For AlInAs2 (R3m), the strain along [0001] under uniaxial stress is varied until the minimum direct gap is within 0.009 eV of 0.560 eV. All runs use PBEsol in Quantum ESPRESSO. Runs exist for -3, -2, -1 and 0 % only. Other settings are not covered.

At 0 %, the first calculation yields 0.487 eV. Result of the first run, at an extreme setting: too low. Settings on one side are therefore excluded, and -2 % is run next. It gives 0.613 eV.

A linear estimate based on the last two runs gives -1.2 %. The closest available setting is -1 %. It yields 0.554 eV. This value meets the target within the tolerance, and the search is finished after three runs.